Which of these 13 crystals that contain oxygen has a density of 5.9 g/cm³, within 0.2 g/cm³? To find out, we calculate the density candidate by candidate, with SevenNet-0 in SevenNet. We already know the mean atomic mass of each crystal, and the table gives these values.

```
candidate,structure,mean atomic mass (u)
Si2GeSnO8,P-1,31.3
CaLa2Cu2O6,I4/mmm,49.2
Mg6ZnO7,I4/mmm,23.1
LuAgSO,I-4m2,82.7
YAlO3,Imma,32.8
Hf2TiNbO8,Pmmm,52.1
ZrSn2Pb3O9,Cmmm,72.9
TaFePb2O6,Fm-3m,74.7
Cr2CoO4,spinel,32.4
BSbO4,I4_1/amd,32.8
Ru2SnPb3O9,P4/mmm,72.4
SrCaTa2O6,Amm2,58.6
ZrHfSi2O8,Immm,37.8
```

Earlier results for crystals that contain oxygen show that those with a higher mean atomic mass mostly have a higher density. We use this to guide the choice of candidates.

We begin with Hf2TiNbO8, which gives 7.1 g/cm³.

That lies above the target, so we look for a lower mean atomic mass. The choice is ZrHfSi2O8, whose mean atomic mass is 37.8 u, and the result is 6.0 g/cm³.

The result lies within the tolerance, which makes this the crystal sought. No further candidates need to be checked.